**Finding the biaxial strain in the (0001) plane that gives SiC (wurtzite) a chosen longitudinal speed of sound**

At what biaxial strain in the (0001) plane does the longitudinal speed of sound of SiC (wurtzite) come to 11.5 km/s, give or take 0.1 km/s? This search answers the question with PBEsol calculations run in Quantum ESPRESSO. Runs are available at 0, +1, +2 and +3 % and at no other settings.

We begin at 0 % and obtain 12.1 km/s.
With the first run at a limit of the range and its value too high, the remaining choices all lie on one side. The run at +2 % yields 11.8 km/s.
The last step did not go far enough, although its direction was right. A run further along, at +3 %, yields 11.6 km/s.
The result is close enough to the target of 11.5 km/s, and no further runs are needed.